Which biaxial strain in the (110) plane gives AgCl (rock salt) an in-plane stress of 1.38 GPa, to within 0.10 GPa? We find out by calculating with GFN1-xTB in tblite. The runs are limited to -3, -1.5, +1.5 and +3 %, and nothing in between.

Our first try is at −1.5 %, and it comes out at −0.76 GPa. Right now we are too low. Here the physics helps: more stretching needs more tensile stress. That points us to +3 %, which gives 1.34 GPa. We now hit 1.38 GPa within the tolerance, which finishes the search after two runs.